Here 13 sheets that contain hafnium are screened for a band gap of 0.41 eV, within 0.04 eV. The band gap of each candidate is computed separately with PBE+D3(BJ) in GPAW.

The mean nearest-neighbour distance of each candidate is known from earlier calculations. The following table lists these values.

```
candidate	form	mean nearest-neighbour distance (Å)
ZrHfSe4	single layer	2.6765
Zr2Hf2Te3Se5	single layer	2.7230
HfNb3S8	2 layers	2.4788
HfTeSe	turned 180°, Te over Te	2.7374
Hf2VSe6	single layer	2.5935
Hf2IBrN2	single layer	2.4225
ZrHfSeS3	single layer	2.5668
ZrHf3Se7S	2 layers	2.6391
Zr2HfSe6	2 layers	2.6741
HfNCl	single layer	2.2869
ZrHfTe2Se2	single layer	2.7426
HfS3	2 layers	2.3428
Zr2Hf3S10	single layer	2.5485
```

For sheets that contain hafnium, earlier results link mean nearest-neighbour distance and band gap. Those with a larger mean nearest-neighbour distance mostly have a smaller band gap. This relation guides the choice.

1. HfNCl is calculated first. The result is 2.17 eV.
2. Since the result is too high, Zr2HfSe6 is chosen next for its larger mean nearest-neighbour distance of 2.6741 Å. It yields 0.31 eV.
3. A straight line through the last two points indicates a mean nearest-neighbour distance of about 2.6533 Å, and ZrHf3Se7S, whose mean nearest-neighbour distance of 2.6391 Å is the nearest among the rest, returns 0.40 eV.

This value is within the tolerance. The search thus ends after three runs with this crystal.